The task was to find a crystal with a mean nearest-neighbour distance of 2.678 Å, within 0.020 Å, among 14 crystals of space group F222. Calculations used PBEsol in VASP 6.6.1, one crystal after another.

The mean atomic mass was already known for every candidate. It is listed below.

```
candidate	mean atomic mass (u)
ScTaCd2As2	100.09
HfSiGe	93.07
Hf3Co4Ni2Si6	70.47
ScSnSbTe4	113.69
ZrSiGe	63.98
TiNbGe4	71.88
MoSiGe	65.55
TiTaSi4	56.86
TiVGe4	64.89
Cd2CuAuSi2	90.25
ScNbSn4	102.12
TiVSi4	35.19
GeSn	95.67
TiSiGe	49.53
```

We relied on a trend seen in crystals of space group F222. Where the mean atomic mass was higher, the mean nearest-neighbour distance was mostly larger too. The next candidate was picked on that basis.

A first calculation on MoSiGe gave a mean nearest-neighbour distance of 2.585 Å. Below the target. A crystal with a higher mean atomic mass was needed. We took TiNbGe4 (71.88 u), which gave 2.621 Å. A straight line through the last two results put the target at a mean atomic mass of about 81.90 u. Of the crystals left, Cd2CuAuSi2 came nearest, with 90.25 u. It gave 2.657 Å. From the last two results, a straight line pointed to a mean atomic mass near 100.97 u. We took ScTaCd2As2, whose mean atomic mass was 100.09 u. It gave 2.778 Å. We drew a straight line through the last two results. It reached the target at a mean atomic mass of about 91.96 u. The closest remaining candidate was HfSiGe (93.07 u). It gave 2.661 Å. The crystal matched the target. We stopped here.